At which share of S replaced by Te does GeSnS4 (I-4) reach a band gap of 1.1 eV, within 0.1 eV? We determine this by HSEsol calculations with VASP. We took the crystal structures from an earlier relaxation with PBEsol. For this question, only the settings 0, 25, 50 and 100 % are open to us in the runs.

The first run, at 100 %, gives 0.3 eV. The first run used a setting at one end of the available range, and its result came out too low. Only settings on one side are left to try, so the next run uses 50 %. It gives 1.1 eV. At 50 %, with 1.1 eV, the target of 1.1 eV is met after two runs.